The question is at which share of Ge replaced by Si the density of states near the Fermi level of TiCo6Ge6 (P6/mmm) reaches 0.654 states/eV per atom, within 0.006 states/eV per atom. I answer it with PBEsol calculations in Quantum ESPRESSO. The available runs cover 0, 33.3, 50, 83.3 and 100 %, with nothing in between.

Starting at 0 %, I get a value of 0.751 states/eV per atom. The first run was made at an extreme of the available settings, and the value obtained was too high. Only the settings on one side therefore remain, and 33.3 % is taken next. It gives 0.709 states/eV per atom.

A straight line through the last two runs reaches the target at about 77 %. The nearest setting available is 83.3 %, and it gives 0.652 states/eV per atom. That result is close enough to 0.654 states/eV per atom, and the search ends after three runs.